Let's find a crystal among 11 crystals that contain silicon whose band gap is 2.710 eV, within 0.100 eV. We run VASP with SCAN+rVV10 on one candidate at a time. We took the structures as relaxed with HSE06 and did not relax them again.

We don't have to calculate the mean atomic mass. It is already known for all candidates:

```
candidate	structure	mean atomic mass (u)
Li2HgSiSe4	I-4	69.8
MgSiO3	Cmcm	20.1
ZnSiO3	R3c	28.3
Zn4Si3GeO12	R3	30.5
Zn4SiGe3O12	R3	35.0
Li2HgSiSe4	Aem2	69.8
CdSiN2	Pna2_1	42.1
Li2HgSiSe4	Ama2	69.8
SiTe2	P4_12_12	94.4
Si3GeC2	Cmc2_1	30.2
Li2HgSiSe4	I-42m	69.8
```

Among crystals that contain silicon, earlier results show that a higher mean atomic mass mostly comes with a smaller band gap. This guides which candidate we try next.

Our first choice is Li2HgSiSe4 (Aem2), and we get 2.033 eV. As the result falls short of the target, Zn4SiGe3O12, with a lower mean atomic mass of 35.0 u, is calculated next and gives 2.754 eV. That settles it: this is the crystal we were looking for, found after two runs.